We seek the biaxial strain in the (0001) plane at which AlGa5PN5 (P3m1) has a mean nearest-neighbour distance of 2.0112 Å, to within 0.0006 Å. The answer comes from PBE+D3 calculations run in CP2K. Calculations are available only at 0, +1.5, +3 and +4.5 %.

The first setting tried is +3 %. It gives 2.0095 Å. The value so far is too low. It is known that stretching a crystal usually moves its atoms apart. The next run therefore uses +4.5 %, which gives 2.0109 Å. This meets the target of 2.0112 Å within the tolerance. Two runs were needed in total.